The question was at which biaxial strain in the (001) plane the minimum direct gap of WMo3O12 (Pm) would be 2.23 eV, with a tolerance of 0.03 eV. It was answered by runs with r2SCAN+rVV10 in the unnamed code. Structural relaxation had been carried out earlier with a different method, rVV10. Only the settings -2.4, -1.2, 0, +1.2 and +2.4 % were open to calculation.

The search began at 0 %, where the calculation gave 2.62 eV.

The result was too high, and by itself it could not show the direction to take. A run at +2.4 % followed and gave 2.88 eV.

A straight line through the last two runs reached the target at about -3.6 %. The nearest available setting, -2.4 %, gave 2.25 eV.

This was within the tolerance, and the search ended.